Using PET-OMat-S in UPET, we look for the share of As replaced by P at which AlInBiAs (Pmm2) has a lattice parameter b of 4.440 Å, give or take 0.004 Å. We can only run the calculation at 0, 25, 50, 75 and 100 %.

The starting point is 100 %, with a result of 4.400 Å. A first run at the outermost setting gave a value that was too low. The only way to go from there is toward the other end, so we tried 50 % next and got 4.440 Å. That is within the tolerance, so the search stops here.